Target: a density of states near the Fermi level of 0.230 states/eV per atom, with a tolerance of 0.010 states/eV per atom, from a pool of 12 crystals that contain strontium. We calculate candidates one by one with PBE+U in VASP 6.6.1. We used structures already relaxed with PBE and did not relax them again. For all candidates the mean atomic mass is known in advance:

```
candidate,mean atomic mass (u)
Sr2NbVO6 (P4/mmm),42
SrCaCr2O4 (I4/mmm),37
Sr2TiRuO6 (I4/m),42
Sr3Ni2O5 (Immm),46
Sr2ZrNbO6 (P4/mmm),46
SrCaFe2O4 (I4/mmm),38
SrNbO3 (cubic perovskite),46
SrTiNbSnO6 (F-43m),44
Sr2NbSnO6 (P4/mmm),48
SrCaCo2O4 (I4/mmm),39
Sr2TiNbO6 (P4/mmm),41
SrRuO3 (cubic perovskite),47
```

Among crystals that contain strontium, a higher mean atomic mass has mostly gone with a higher density of states near the Fermi level in earlier results. That guides which candidate we try.

We start with Sr2NbVO6: 0.107 states/eV per atom.

Below the target, so a higher mean atomic mass is next: Sr3Ni2O5 with 46 u. Result: 0.223 states/eV per atom.

That matches the target 0.230 states/eV per atom within the tolerance, so this is the crystal we wanted.